## Adjustment of pressure to reach the required lattice parameter a of HfO2 (fluorite)

The task is to determine the pressure that brings the lattice parameter a of HfO2 (fluorite) to 4.953 Å within 0.003 Å. All runs use PBEsol in Quantum ESPRESSO. Calculations can be carried out for 0, 4, 8 and 12 GPa only, and at no other setting.

The first run, at 0 GPa, gives 5.021 Å. Value so far: too high. Known behaviour: pressure usually shortens the lattice parameters. Next setting: 8 GPa, result 4.974 Å.

From a straight line through the two latest results, the target falls at roughly 11.6 GPa. The closest available setting is 12 GPa. It yields 4.953 Å. The result meets the target of 4.953 Å within tolerance. The search ends after three runs.